At which strain along [001] under uniaxial stress does the Fermi velocity of ScS (rock salt) reach 7.440 ×10⁵ m/s, to within 0.010 ×10⁵ m/s? Calculations with PBEsol in the unnamed plane-wave code can answer that. The calculations can only be run at a fixed set of settings: 0, +0.8, +1.6 and +2.4 %.

Starting at 0 %, the calculation gives 7.534 ×10⁵ m/s. With the first run at a limit of the range and its value too high, the remaining candidates all lie on one side. Trying +0.8 % next gives 7.442 ×10⁵ m/s. That meets the target within the tolerance, so no further runs are needed.